Dependence of the mean nearest-neighbour distance of ZnGa2Se4 (I-4) on biaxial strain in the (001) plane

The biaxial strain in the (001) plane required for ZnGa2Se4 (I-4) to have a mean nearest-neighbour distance of 2.4312 Å, within a tolerance of 0.0003 Å, is found through a series of PBEsol calculations in VASP 6.6.1. Runs can be carried out at -2, -1, 0, +1 and +2 %, and at no other setting.

Starting at −1 %, the calculation returns 2.4225 Å. Physical reasoning fixes the next step. The present value is too low, and stretching a crystal usually moves its atoms apart, so the search continues with 0 %, giving 2.4269 Å.

A linear estimate from the last two results places the target near +1.0 %. The closest setting available, +1 %, yields 2.4304 Å. The last step did not go far enough, so +2 % follows, with a result of 2.4321 Å. Between the neighbouring settings +1 % and +2 % the result passes the target of 2.4312 Å, yet neither value is within the tolerance. The best available approximation is +1 %, which gives 2.4304 Å. Linear interpolation places the target at roughly +1.5 %.